# Tuning the lattice parameter c of Lu2ScAlO6 (I4/m) by pressure

We search for the pressure that brings the lattice parameter c of Lu2ScAlO6 (I4/m) to 7.5659 Å, with a tolerance of 0.0020 Å. Each run uses SevenNet-0 in SevenNet. The calculations can be set up for the following settings and no others: 0, 3, 6 and 9 GPa.

The search begins at 0 GPa, with a result of 7.5986 Å.

It is known that pressure usually shortens the lattice parameters. The value so far is too high, so the next run uses 6 GPa, with a result of 7.5665 Å. The value is close enough to the target, so the search ends after two runs.